Among 9 crystals that contain zinc, the workflow seeks one with a band gap within 0.06 eV of 1.40 eV, calculating the band gap with PBEsol in SIESTA for one candidate at a time. Each candidate's formation energy, as obtained in earlier calculations, is given here.

| candidate | structure | formation energy (eV/atom) |
|---|---|---|
| Mg2ZnHg3O6 | C2/m | −1.3592 |
| Zn2Al5 | C2/m | 0.0143 |
| Zn2CdHgSe4 | P3m1 | −0.4686 |
| ZnSnN2 | F-43m | −0.1300 |
| Zn2Cd2HgSe5 | Cm | −0.5006 |
| Zn2SiO4 | I-42d | −2.1586 |
| Zn2Cd2HgSe4S | Cm | −0.5190 |
| Zn3Au | R-3m | −0.0402 |
| Zn2CdHg2Te5 | Imm2 | −0.2238 |

Earlier results for crystals that contain zinc indicate that those with a higher formation energy mostly have a smaller band gap, and the search uses this.

Zn2Cd2HgSe4S comes first and gives 0.46 eV. To raise the result, Mg2ZnHg3O6 is tried, with a lower formation energy of −1.3592 eV/atom. It gives 1.42 eV. With this crystal the target 1.40 eV is met, and the search ends after two runs.